To settle which share of Cl replaced by Br yields a mean nearest-neighbour distance of 3.10 Å for CsPbCl3 (cubic perovskite), within 0.01 Å, a series of r2SCAN calculations was run in GPAW. Runs are available at 0, 33.3, 66.7 and 100 % and at no other settings.

Starting at 0 %, the calculation returns 3.07 Å. Since the opening run was already at an extreme setting and fell short, the search could only move in one direction from there. It turned next to 66.7 %, which yields 3.14 Å.

A linear estimate from the last two runs points to roughly 29 %, so the next run uses the nearest available setting, 33.3 %, and yields 3.10 Å. With that, the target of 3.10 Å is met within the tolerance, and three runs turned out to be enough.